This search looks for a crystal with a density of 6.36 g/cm³, within 0.30 g/cm³, among 16 crystals that contain niobium. The density is calculated with PBEsol in the unnamed plane-wave code, one candidate at a time.

The following table lists the mean atomic mass of the candidates, which is already known.

| candidate | mean atomic mass (u) |
|---|---|
| HfNbN2 (Pmm2) | 75 |
| NbW3 (Cu3Au type) | 161 |
| BaSrTiNbO6 (Pmmm) | 46 |
| Nb3Sb2 (R-3m) | 104 |
| Nb2VRe (P2/m) | 106 |
| TiNbSi2Ge2 (C2) | 57 |
| Nb2GaC (R3m) | 67 |
| TiTa2NbGe4 (I-4m2) | 99 |
| TaNbRuC (P-6m2) | 97 |
| NbW (P4/nmm) | 138 |
| NbAl6W (P4/mmm) | 55 |
| NbPbO3 (cubic perovskite) | 70 |
| Nb3SnPb2O9 (P-3m1) | 64 |
| Nb2GaC (R-3m) | 67 |
| Hf2NbN3 (P-3m1) | 82 |
| ZrHf2Nb2N5 (Imm2) | 70 |

Earlier results for crystals that contain niobium show that those with a higher mean atomic mass mostly have a higher density. This guides the choice of candidates. Nb2GaC (R3m) is calculated first. It gives 7.85 g/cm³. This result is too high. The next candidate therefore has a lower mean atomic mass. It is NbAl6W, with a mean atomic mass of 55 u. Its result is 5.97 g/cm³. The linear estimate through the last two points is a mean atomic mass of about 57 u. No remaining candidate matches it exactly. TiNbSi2Ge2 is nearest, at 57 u, and gives 6.36 g/cm³. The sought crystal has been found. No further candidates are checked.